The task: find, among 11 crystals that contain aluminium, a crystal whose band gap is 1.57 eV within 0.06 eV. We run PBE+D3(BJ) in CP2K, one candidate at a time. Before these calculations, the structures had been relaxed with PBE.

Listed below is the known mean atomic mass for each of the candidates.

| candidate | mean atomic mass (u) |
|---|---|
| AlGaIn2N4 (Pm) | 48 |
| Al4GaP5 (R3m) | 33 |
| Al4SbAs3 (P-43m) | 57 |
| LiAlS2 (R3m) | 25 |
| GaAlP2 (R3m) | 40 |
| Al2GaInN4 (Cm) | 37 |
| AlGa2InSbAs3 (P3m1) | 78 |
| Al2InAs2P (Imm2) | 58 |
| Al2Ga3BiN6 (P3m1) | 46 |
| Al2In3P5 (R3m) | 55 |
| AlGa2As3 (P3m1) | 65 |

Among crystals that contain aluminium, a higher mean atomic mass has mostly gone with a smaller band gap in earlier results. That guides which candidate we try.

First up is AlGaIn2N4, which gives 0.82 eV. Below the target, so a lower mean atomic mass is next: Al4GaP5 with 33 u. Result: 1.59 eV. So this crystal is the one we were looking for.